Which biaxial strain in the (100) plane gives K3TaNb2O9 (Amm2) a band gap of 2.55 eV? A deviation of up to 0.03 eV is accepted. The band gap is calculated with PBEsol in GPAW 26.7.0. Only 0, +1.5, +3 and +4.5 % are open to calculation.

The first run, at 0 %, gives 1.89 eV. The result is too low, and the first run sat at the edge of the range. So only one direction is left. Running +1.5 % gives 2.11 eV. A straight line through the last two runs reaches the target near +4.5 %. The nearest available setting is +4.5 %, which gives 2.56 eV. Close enough to the target of 2.55 eV. The search ends after three runs.

Below is every run so far, listed in order of execution.

\begin{tabular}{lr}
\hline
strain (\%) & band gap (eV) \\
\hline
0 & 1.89 \\
1.5 & 2.11 \\
4.5 & 2.56 \\
\hline
\end{tabular}